**Searching among crystals of space group P-3m1 for a crystal with a chosen minimum direct gap**

Target for this search: a minimum direct gap of 1.8 eV, within 0.1 eV, among 11 crystals of space group P-3m1. Candidates are calculated in turn with HSE06 in VASP 6.6.1. These results rest on structures relaxed earlier with r2SCAN. Each candidate comes with a known mean atomic mass, listed here.

| candidate | mean atomic mass (u) |
|---|---|
| ScBiO3 | 60.4 |
| Mg3As2 | 44.6 |
| YGa5N6 | 43.5 |
| YBiO3 | 69.2 |
| AlInCu2O4 | 41.6 |
| CaMg2Bi2 | 101.3 |
| LaBiO3 | 79.2 |
| MgAl2C2 | 20.5 |
| SrCa2P2 | 45.9 |
| SrCd2Sb2 | 111.2 |
| BaHfP2O8 | 42.1 |

For crystals of space group P-3m1, earlier results indicate that minimum direct gap mostly falls where mean atomic mass is higher. The search uses this to pick candidates.

The first candidate is YGa5N6, with a minimum direct gap of 2.0 eV.

Too high. Next is Mg3As2, whose mean atomic mass of 44.6 u is higher, with a result of 1.8 eV.

This crystal is the one that was looked for, and the search ends here.